Searching among crystals of 5 elements for a chosen band gap

Here 10 crystals of 5 elements are screened for a band gap of 3.28 eV, within 0.10 eV. The band gap of each candidate is computed separately with r2SCAN in GPAW.

For each candidate, the mean nearest-neighbour distance is available from earlier calculations. The table that follows gives these values.

```
candidate       structure  mean nearest-neighbour distance (Å)
TaNbW2Si6Ge2           Pm                               2.6414
KPH2SeO3               Cm                               1.5229
Al4NiCuRhRu            Pm                               2.5320
In3AgSbAsSe2         Pmm2                               2.6693
In6NiCu2Ag3Au3         R3                               2.6972
KZnCO3F             P-6m2                               1.6762
Cs2SnPbBr4Cl2      I4/mmm                               3.0918
Ti4NbW2MoSi8         Amm2                               2.5853
Cd4Hg2Te4SeS           C2                               2.7149
ZnAlCdAgS4            I-4                               2.3428
```

Earlier results for crystals of 5 elements point to a relation between mean nearest-neighbour distance and band gap. A larger mean nearest-neighbour distance mostly comes with a smaller band gap. The search is guided by this relation. The first candidate, In6NiCu2Ag3Au3, gives 0.00 eV. A result that is too low calls for a smaller mean nearest-neighbour distance. The candidate KZnCO3F has 1.6762 Å. It yields 2.13 eV. Since the result is too low, KPH2SeO3 is chosen next for its smaller mean nearest-neighbour distance of 1.5229 Å. It yields 4.54 eV. The three runs did not yield a crystal that meets the target of 3.28 eV. On the basis of the results and the search rule, such a crystal would have a mean nearest-neighbour distance between 1.5229 Å and 1.6762 Å. There is no remaining candidate in that range. The closest value obtained was 2.13 eV, for KZnCO3F.